PBE calculations in FLEUR MaX-R8.1, done one candidate at a time, are used to find which of 13 crystals that contain scandium has a band gap within 0.200 eV of 1.283 eV. All calculations start from structures previously relaxed with PBEsol.

We already have the mean atomic mass for each crystal, as follows.

| candidate | structure | mean atomic mass (u) |
|---|---|---|
| ScNbPb2O6 | Fm-3m | 64.8 |
| YScAl2N4 | Pmm2 | 30.5 |
| ScSb | rock salt | 83.4 |
| ScAlO3 | R3m | 24.0 |
| Y2ScGaN4 | R3m | 43.6 |
| Sc2AlInO6 | R3 | 32.8 |
| SrSc2PbO6 | P4/mmm | 48.1 |
| ScAl2InN4 | R-3m | 33.7 |
| ScTaO4 | P-4m2 | 48.3 |
| ScTaC2 | R-3m | 62.5 |
| ScBiSeO2 | Cmcm | 73.0 |
| Sc2NbVAl4Sb4 | C222 | 69.1 |
| YScInN3 | Imm2 | 48.5 |

Earlier results for crystals that contain scandium show that those with a higher mean atomic mass mostly have a smaller band gap, and we use this to guide the choice.

1. Starting with ScAlO3, we obtain 4.114 eV.
2. Because the last result is too high, the next choice is ScTaC2, a crystal with a higher mean atomic mass (62.5 u). It gives 0.000 eV.
3. A linear estimate from the last two results places the target near a mean atomic mass of 50.5 u. The nearest remaining candidate is YScInN3 (48.5 u), which yields 1.195 eV.

This crystal therefore meets the target of 1.283 eV, and the search is complete.